**Determination of the biaxial strain in the (0001) plane at which SiSn7 (P3m1) attains a specified mean nearest-neighbour distance**

At which biaxial strain in the (0001) plane does the mean nearest-neighbour distance of SiSn7 (P3m1) come to 2.753 Å, to within 0.002 Å? This is answered here by r2SCAN calculations using VASP. The available settings are restricted to -1.5, -0.75, 0, +0.75 and +1.5 %.

Starting at -1.5 %, the calculation yields 2.733 Å. The current value being too low, the next setting is taken on the side indicated by the fact that stretching a crystal usually moves its atoms apart. At -0.75 %, 2.743 Å is found. The last two runs, joined by a straight line, put the target at roughly 0.00 %. The run is made at 0 %, the nearest available setting, and gives 2.753 Å. The tolerance is met, and no further runs are needed. In all, three runs were made.